## Finding the share of Ta replaced by V at which Ta2NbN3 (P-62m) reaches a target volume per atom

At which share of Ta replaced by V does the volume per atom of Ta2NbN3 (P-62m) reach 10.9 Å³, within 0.1 Å³? This section answers the question with PBE calculations in SIESTA 5.4.2. Calculations are available only at 0, 25, 50, 75 and 100 %.

At 25 %, the starting point, the value is 11.3 Å³. This is too high, and a single run does not show which direction lowers it, so a second run is made at 0 %. It gives 11.6 Å³.

A straight line through the previous two results crosses the target at about 58 %. Taking the nearest available setting, 50 %, yields 10.9 Å³. This meets the target 10.9 Å³ within the tolerance, and no further run is needed.